The strain along [001] under uniaxial stress at which the volume per atom of La2Zr2O7 (Fd-3m) reaches 14.867 Å³ within 0.010 Å³ is sought. It is determined by PBE calculations with Quantum ESPRESSO. Only 0, +1.5, +3 and +4.5 % are supported as settings for new runs.

Starting at 0 %, the result is 14.564 Å³. It is known that stretching a crystal usually gives it more volume. With the current value too low, +3 % was therefore chosen next, and 14.759 Å³ was obtained. From a straight line through the last two results, the target is expected at about +4.7 %. The run at +4.5 %, the nearest possible, gives 14.861 Å³. This result lies within the tolerance of the target value, so no further runs were made.